**Reaching a target maximum zone-centre phonon frequency without LO shift in BP (wurtzite) by varying the biaxial strain in the (11-20) plane**

The task is to find the biaxial strain in the (11-20) plane that brings the maximum zone-centre phonon frequency without LO shift of BP (wurtzite) to 817.8 cm⁻¹, within 0.9 cm⁻¹. Each run is a WC calculation in SIESTA 5.4.2. Runs are available only at 0, +0.75, +1.5 and +2.25 %.

We begin at +0.75 %. The result is 812.7 cm⁻¹. Too low so far. We cannot yet tell which way to move. The second run, at +1.5 %, yields 807.0 cm⁻¹.

A straight line through the last two runs reaches the target at about +0.08 %. The nearest available setting is 0 %. It gives 818.4 cm⁻¹. The result is close enough to 817.8 cm⁻¹. The search is complete after three runs.